Electron affinity as a criterion for choosing among films with (001) faces

For 11 films with (001) faces, the electron affinity is not yet known. The crystal that reaches 4.00 eV, within 0.10 eV, is located by calculating the candidates successively with rSCAN in VASP. All structures used here were first relaxed with PBEsol.

The band gap of each candidate, known from earlier calculations, is listed in the table below.

\begin{tabular}{lrrr}
\hline
candidate & crystal structure & film & band gap (eV) \\
\hline
Ca2MgO3(001) & – & 14 Å, Mg at the surface & 3.485 \\
LiF(001) & rock salt & 4.0 Å & 7.693 \\
SnF2(001) & P4\_12\_12 & 12.4 Å & 3.759 \\
NaSi2(001) & P4\_132 & 6.4 Å & 0.325 \\
SnTe(001) & rock salt & 12.5 Å & 0.502 \\
TaNO(001) & P2\_1/c & 5.1 Å & 2.264 \\
SiGe(001) & Pmma & 22.2 Å, H-capped & 0.890 \\
TiSiO4(001) & P2\_1 & 4.8 Å & 1.209 \\
Sc2SnSe2O3(001) & – & 10 Å, Se at the surface & 0.213 \\
AgCl(001) & rock salt & 10.9 Å & 1.601 \\
Li2PtF6(001) & P4\_2/mnm & 13.7 Å & 2.843 \\
\hline
\end{tabular}

Earlier results for films with (001) faces show that those with a larger band gap mostly have a smaller electron affinity. This guides the choice of candidates. The first calculation concerns SnF2(001), and the result is 2.22 eV. This is too low, so a crystal with a smaller band gap is taken next: SiGe(001), whose band gap is 0.890 eV. It gives 3.82 eV. A straight line through the last two results places the target at a band gap of about 0.567 eV. Of the remaining candidates, SnTe(001) comes nearest (0.502 eV), and it gives 3.54 eV. This runs counter to the guiding tendency: SnTe(001) is further from the target than before. The band gap accounts for the result only in part, and the search continues. Being too low, this result points to a crystal with a smaller band gap. The choice falls on Sc2SnSe2O3(001) (0.213 eV), which yields 5.49 eV. As the result exceeds the target, the next candidate should have a larger band gap. NaSi2(001), with 0.325 eV, gives 3.97 eV. Its value lies within the tolerance, and this crystal is accordingly the one that was sought. The search required five runs.